Our aim was to find a candidate among 11 crystals that contain aluminium with a Young's modulus within 8.0 GPa of 349.8 GPa. The calculations were done one crystal at a time in LAMMPS with rigid-ion Morse. From earlier calculations we already know the volume per atom for every candidate. These values are shown here:

```
candidate  structure  volume per atom (Å³)
BaTiAl2O6     P2_1/m                 12.95
ScAl3O6           R3                  9.22
Al2O3           R-3c                  8.34
ScAl3O6          R-3                  9.24
Sr3Al2O6      I4/mmm                 13.05
Al4GeO8         C2/m                  9.57
Ti2AlCuO6         R3                  9.50
AlCuSn2O6         R3                 10.35
Al2O3            R3m                  8.79
AlFe3O6           R3                  9.18
Al4SnO8         C2/m                 10.21
```

Earlier results for crystals that contain aluminium show that those with a larger volume per atom mostly have a lower Young's modulus. We used this to guide which candidate to try.

First we calculated Sr3Al2O6: 97.7 GPa. This is lower than we want, so we went to Al2O3 (R-3c), whose volume per atom of 8.34 Å³ is smaller. We get 347.6 GPa. This matches 349.8 GPa within the tolerance, so the search is over.